For TiWSi2 (Pmm2), the aim is a Fermi velocity of 6.00 ×10⁵ m/s, within 0.01 ×10⁵ m/s, and the quantity to be varied is the biaxial strain in the (001) plane. The calculations were carried out at the WC level in PySCF. The calculations start from structures that had been relaxed with r2SCAN. Calculations are, however, available only at -1, 0, +1 and +2 %, so the answer must be drawn from these settings alone.

We begin at 0 %, which gives 5.88 ×10⁵ m/s.

As the value is below the target and the direction is not yet known, a second point is taken at −1 %, giving 5.74 ×10⁵ m/s.

A linear estimate from the last two points places the target near +0.9 %, so the next run is at +1 %, the closest setting available. It gives 6.00 ×10⁵ m/s.

The target of 6.00 ×10⁵ m/s is thereby met to within the tolerance, and the search stops here.